Tuning the volume per atom of NbNO (I4_1md) through the biaxial strain in the (001) plane

This page records a search for the biaxial strain in the (001) plane that gives NbNO (I4_1md) a volume per atom of 13.102 Å³, within 0.020 Å³. All runs were made with PBEsol in VASP 6.6.1. The runs are restricted to -1.5, 0, +1.5 and +3 %.

A first run at -1.5 % gives 12.904 Å³. Because stretching a crystal usually gives it more volume, a value that is too low indicates on which side the next setting should lie. The setting 0 % was taken and yielded 12.992 Å³. From a straight line through the last two results, the target is expected near +1.9 %. The run is made at +1.5 % and gives 13.101 Å³. The result lies close enough to the target, and no further runs are needed. In total, three runs were made.